The question was which of 16 crystals of space group Cmcm that contain oxygen has a density of 7.117 g/cm³, within 0.300 g/cm³. We calculated the density for one candidate at a time with PBEsol in VASP 6.6.1.

For each candidate, the mean atomic mass was known beforehand:

| candidate | mean atomic mass (u) |
|---|---|
| SrZrO3 | 45.37 |
| VGaO4 | 30.78 |
| NaTaO3 | 50.39 |
| NaLiCrO4 | 20.85 |
| SrCaTi2O6 | 31.94 |
| HgPbO3 | 91.16 |
| KAgO2 | 44.74 |
| CaVO3 | 27.80 |
| Li2TeO4 | 29.35 |
| MgAl2O4 | 20.32 |
| FeHO2 | 22.21 |
| CsAuO | 115.29 |
| KAuO2 | 67.02 |
| WO2 | 71.95 |
| K2FeO3 | 30.34 |
| KCuO2 | 33.66 |

Earlier results for crystals of space group Cmcm that contain oxygen showed that those with a higher mean atomic mass mostly have a higher density. This guided the choice of candidates.

1. A first calculation for SrCaTi2O6 gave 4.630 g/cm³.
2. This was too low, so a crystal with a higher mean atomic mass came next: NaTaO3, whose mean atomic mass is 50.39 u. It gave 7.067 g/cm³.

This crystal met 7.117 g/cm³, which ended the search after two runs.